### A search among crystals that contain magnesium for a given formation energy

Which of 15 crystals that contain magnesium has a formation energy of −1.89 eV/atom, within 0.09 eV/atom? To find out, we calculate the formation energy for one candidate after another with PBE+D3(BJ) in SIESTA 5.4.2. From previous calculations we already know the volume per atom of each candidate. These values are listed here.

| candidate | volume per atom (Å³) |
|---|---|
| MgGeN2 (R3m) | 12.27 |
| Mg2Zn2Te3Se (Pm) | 28.87 |
| MgCu2Se2 (P-4m2) | 19.34 |
| Mg3SnO4 (Cmmm) | 11.51 |
| MgZnO2 (P3m1) | 12.11 |
| MgZnCd2Se4 (Imm2) | 27.00 |
| Mg2AsCl (P3m1) | 22.84 |
| Mg3P2O8 (P2_1/c) | 12.32 |
| K2MgH2F2 (I4/mmm) | 15.74 |
| Mg3As2O8 (P2_1/c) | 13.58 |
| Mg2Zn2Cd2S5O (Cm) | 20.65 |
| Ca2MgF6 (Immm) | 12.59 |
| MgZn6CdS8 (P-42m) | 20.83 |
| Mg6SiGe2 (Immm) | 21.18 |
| MgCdS10 (C2/m) | 21.94 |

Since earlier results for crystals that contain magnesium show that those with a larger volume per atom mostly have a higher formation energy, we let the volume per atom guide which candidate comes next.

Starting with Mg2Zn2Cd2S5O, the formation energy is −1.09 eV/atom.

That is too high, so a crystal with a smaller volume per atom is next: K2MgH2F2, whose volume per atom is 15.74 Å³. It gives −1.84 eV/atom.

This is the crystal we were looking for, so the search ends here, after two runs.